The task: among 9 sheets that contain boron, find a crystal with an ionisation energy of 6.397 eV, within 0.050 eV. GPAW with HSE06@PBE calculates one candidate after another. The crystal structures come from an earlier relaxation with PBEsol. The following table collects the band gap of the candidates, as earlier calculations give it.

| candidate | band gap (eV) |
|---|---|
| BAs | 1.184 |
| AlBN2 | 4.604 |
| AlBP2 | 2.296 |
| BN | 5.639 |
| B3PN2 | 2.964 |
| Al3BN4 | 4.152 |
| AlBAs2 | 2.200 |
| BP | 1.357 |
| AlB3N4 | 5.131 |

To choose among the candidates, the search uses what earlier results show for sheets that contain boron, namely that a larger band gap mostly comes with a higher ionisation energy. The search starts with AlBP2, whose ionisation energy comes out as 5.634 eV. The value falls short, so the search moves to a larger band gap. AlBN2, at 4.604 eV, returns 6.284 eV. The last two points, on a straight line, place the target near a band gap of 5.005 eV. We choose AlB3N4, whose band gap of 5.131 eV comes closest, and obtain 6.414 eV. This value meets the target of 6.397 eV, so the search has found its crystal.